# Determination of the biaxial strain in the (001) plane at which BaHf2SnO6 (Pmm2) attains a specified volume per atom

The biaxial strain in the (001) plane at which the volume per atom of BaHf2SnO6 (Pmm2) reaches 14.46 Å³, within 0.02 Å³, is sought. It is determined by calculations with PBEsol in VASP 6.6.1. No settings other than -0.8, 0, +0.8 and +1.6 % are available for runs.

The initial run is carried out at -0.8 % and gives 14.00 Å³.

A value that is too low has been obtained up to this point. Given that stretching a crystal usually gives it more volume, the next run is made at 0 %. The result is 14.14 Å³.

On a straight line through the last two results the target lies near +1.83 %. This is approximated by +1.6 %, which gives 14.45 Å³.

The tolerance is met, and no further runs are needed. In all, three runs were made.